# Finding the biaxial strain in the (100) plane for a target strain normal to the plane in CuW (P4/nmm)

The task is to find the biaxial strain in the (100) plane that gives CuW (P4/nmm) a strain normal to the plane of 0.92 %. The result may differ from the target by 0.20 %. Each run uses PBEsol in VASP. Runs can be carried out at -1.6, -0.8, +0.8 and +1.6 % and at no other settings.

The first setting tried is +0.8 %. The calculation gives -0.90 %. At this point the value is too low. The relevant fact is that a crystal that is stretched in a plane usually gets thinner across it. This points to -1.6 % as the next setting. The run gives 2.02 %. The last two runs define a straight line. That line meets the target at about -0.70 %. The next run is at the nearest available setting, -0.8 %, and gives 0.96 %. This value is close enough to 0.92 %. The search ends after three runs.

All runs from this section appear in the table below. They are given in the order in which they were made.

| strain (%) | normal strain (%) |
|---|---|
| 0.8 | -0.90 |
| -1.6 | 2.02 |
| -0.8 | 0.96 |